For Ti2CuS4 (spinel), the biaxial strain in the (001) plane is sought at which the strain normal to the plane comes to 2.12 %, with a tolerance of 0.20 %. Each run is a MACE-MPA-0 calculation in MACE. Calculations are available only at -2, -1, +1 and +2 %.

A first calculation at +1 % yields -1.28 %. It is known that a crystal that is stretched in a plane usually gets thinner across it. Given a result that is too low, the search continued with -2 %, which gave 2.25 %. With this result inside the tolerance, the search is complete. An interpolation between the calculated points puts exactly 2.12 % at about -1.89 %.